**TaNbN2 (Pmmn): pressure for a specified lattice parameter b**

For TaNbN2 (Pmmn), the pressure giving a lattice parameter b of 4.3306 Å, within 0.0020 Å, is located through PET-MAD-S 1.6 calculations in UPET. The available settings are limited to 0, 2.5, 5 and 10 GPa. No other values can be run.

At 0 GPa, the result is 4.3535 Å. The current value is too high, and pressure usually shortens the lattice parameters. The search therefore moves to 2.5 GPa. The result there is 4.3413 Å. The last two runs, joined by a straight line, meet the target at roughly 4.7 GPa. The next run is at 5 GPa: 4.3296 Å. With this result inside the tolerance, the search ends. It took three runs.